**What biaxial strain in the (001) plane gives K2Au3 (Immm) the density we are after**

The question was at which biaxial strain in the (001) plane the density of K2Au3 (Immm) reaches 8.195 g/cm³, to within 0.020 g/cm³. I've tried to answer it with PBEsol calculations in Quantum ESPRESSO. The calculations can only be run at 0, +1.2, +2.4 and +3.6 %.

To begin with I did a run at 0 % and got 8.466 g/cm³. So far the value had come out too high. As stretching a crystal usually lowers its density, the sensible next step was +2.4 %, and that run gave 8.202 g/cm³. That falls within the tolerance, so no further runs were needed.